The runs below search 11 crystals of space group Fm-3m for one whose Fermi velocity is 3.9 ×10⁵ m/s, allowing 0.3 ×10⁵ m/s either way. Each run covers one candidate and uses r2SCAN in GPAW 26.7.0. The table below lists the mean atomic mass of each candidate, which was known before the search began.

| candidate | mean atomic mass (u) |
|---|---|
| Ag3Sn | 110.6 |
| Au3Ge | 165.9 |
| Ca3Al | 36.8 |
| Li3Pb | 57.0 |
| ZrZn3 | 71.8 |
| Ca3In | 58.8 |
| Au3Sn | 177.4 |
| Li3La | 39.9 |
| Au3Pb | 199.5 |
| AlAg3 | 87.6 |
| Ba3Sb | 133.4 |

For crystals of space group Fm-3m, the mean atomic mass and the Fermi velocity have mostly risen together in earlier results. Those with a higher mean atomic mass tend to have a higher Fermi velocity, and this guides the choice.

For the first candidate, Ag3Sn, the calculation gives 12.1 ×10⁵ m/s. Too high, so the next choice is Ca3Al, whose mean atomic mass is lower (36.8 u). The result is 4.1 ×10⁵ m/s. The search stops here, since this crystal is the one that was looked for.